# The biaxial strain in the (001) plane at which SiGeO4 (Cmmm) reaches a target minimum direct gap

At which biaxial strain in the (001) plane does the minimum direct gap of SiGeO4 (Cmmm) reach 5.917 eV, within 0.050 eV? This is answered by calculations with PBE0@PBE in GPAW. The structures used here had been relaxed beforehand with a different method, PBEsol. Calculations are available only at the following settings: -3, -1.5, 0, +1.5 and +3 %.

Starting at 0 %, the result is 5.811 eV. This is too low. One run does not show which way to move, so a second run is made at +1.5 %. It gives 5.608 eV. This went the wrong way. A run on the opposite side, at −3 %, gives 6.300 eV. The target lies between the results at −3 % and 0 %, so the next run is at −1.5 %, between the two. It gives 6.046 eV. The target of 5.917 eV is bracketed by the neighbouring settings −1.5 % and 0 %, but it is reached by neither of them within the tolerance. The smaller deviation belongs to 0 %, with 5.811 eV. Drawing a straight line between the two results, the target would lie at about −0.7 %.

To close the protocol, the runs are listed below in the same order in which they were made.

\begin{tabular}{lr}
\hline
strain (\%) & minimum direct gap (eV) \\
\hline
0 & 5.811 \\
1.5 & 5.608 \\
-3 & 6.300 \\
-1.5 & 6.046 \\
\hline
\end{tabular}